We search 8 crystals of two elements for a minimum direct gap of 5.07 eV, within 0.20 eV. Each candidate is calculated in turn with WC in PySCF 2.15.1. All structures had first been relaxed using PBEsol.

For each candidate, the mean atomic mass is known in advance. The values are:

| candidate | structure | mean atomic mass (u) |
|---|---|---|
| CsAu | CsCl type | 164.94 |
| RbF | rock salt | 52.23 |
| TiO2 | P4_2/mnm | 26.62 |
| SiGe3 | P6_3mc | 61.49 |
| CdS | wurtzite | 72.23 |
| SiO2 | rutile | 20.03 |
| KBr | P6_3/mmc | 59.50 |
| AlN | zinc blende | 20.49 |

The choice is guided by earlier results for crystals of two elements. In these, the minimum direct gap is mostly smaller where the mean atomic mass is higher.

TiO2 is calculated first. The minimum direct gap is 1.77 eV. This is too low. A crystal with a lower mean atomic mass is next: SiO2, with 20.03 u. It gives 5.21 eV. This crystal is the one that was looked for.